The aim is a mean nearest-neighbour distance of 2.4103 Å for TaNbPdS6 (single layer), with a tolerance of 0.0006 Å. The required strain along a shortest lattice vector under uniaxial stress is located by a series of PBEsol calculations in CP2K 2026.2. The settings considered here are restricted to 0, +1.5, +3 and +6 %.

The search is begun at 0 %, where 2.3996 Å is found. It is known that stretching a crystal usually moves its atoms apart. With the current value too low, the calculation was therefore repeated at +1.5 %, which yielded 2.4020 Å.

From a straight line through the two most recent results, the target is expected at about +6.7 %. The run is made at +6 %, the nearest available setting, and gives 2.4107 Å. The target is thus reached within the tolerance, and the search was completed after three runs.